The target was a band gap of 2.222 eV, within 0.007 eV, for NaNbO3 (R3c), to be reached by choosing the biaxial strain in the (0001) plane. The calculations were done with WC in SIESTA. No runs were possible at settings other than 0, +0.8, +1.6 and +2.4 %.

A first run was made at 0 %, giving 2.368 eV.

Starting from an extreme setting gave a value that was too high. With every remaining setting on one side, +0.8 % was tried next, and the result was 2.311 eV.

A linear estimate from the last two runs put the target at about +2.05 %, so the next run was at +2.4 %, the closest setting available. It gave 2.227 eV.

The result matched the target of 2.222 eV within the tolerance, and no further runs were made.